The electronic permittivity of Al3InAs4 (P-43m) should reach 10.367, within 0.030. The pressure needed for this is found from PBEsol calculations in the unnamed plane-wave code. Calculations are available only at the following settings: 0, 1.5, 3 and 6 GPa.

The run at 3 GPa comes first and gives 10.244. The value is too low. With only one run the direction is unknown, so a second run follows at 0 GPa, giving 10.557. A linear estimate from the last two runs points to about 1.8 GPa. The closest setting available is 1.5 GPa, which gives 10.382. The result meets the target of 10.367 within the tolerance, so no further run is needed. The search took three runs.